Among crystals of space group P3m1 that contain nitrogen: a crystal with a specified lattice parameter a

Target: a lattice parameter a of 3.5270 Å, within 0.0300 Å, among 11 crystals of space group P3m1 that contain nitrogen. Each candidate is calculated in turn using rev-vdW-DF2 in Quantum ESPRESSO 7.5. Listed below is the mean atomic mass of each candidate, known beforehand.

```
candidate	mean atomic mass (u)
ScAlB2N4	18.70
Al2In2AsN3	50.07
Al3B3As2N4	26.60
InBN2	38.41
Ga3B3Sb2N4	45.10
GaB5As2N4	27.47
Al2B4P3N3	19.35
Ga2InSbN2	67.34
SiSnSbN	70.64
Al3B3P2N4	19.28
Al3B3Sb2N4	34.41
```

For crystals of space group P3m1 that contain nitrogen, earlier data link a higher mean atomic mass to a larger lattice parameter a in most cases, and this steers the selection.

Candidate one is SiSnSbN: 3.7887 Å.

As the value is above the target, Al2In2AsN3 is chosen next for its lower mean atomic mass of 50.07 u. It yields 3.5231 Å.

The search ends with this crystal, which meets the target after two runs.